# Which pressure brings Ba2HfTiO6 (Fm-3m) to the wanted band gap?

Our target is a band gap of 2.579 eV for Ba2HfTiO6 (Fm-3m), within 0.009 eV. We vary the pressure and calculate each setting with PBE in VASP 6.6.1. We restrict the search to 0, 3, 6 and 12 GPa, since the setup allows runs at these settings only.

We start at 0 GPa and get 2.402 eV. At the outermost setting the first run gives a value that is too low. The remaining candidates all lie on one side, and the next run, with 6 GPa, gives 2.501 eV. A straight line through the last two runs reaches the target at about 10.7 GPa. The nearest available setting is 12 GPa, and it gives 2.585 eV. This is within the tolerance, so the search ends.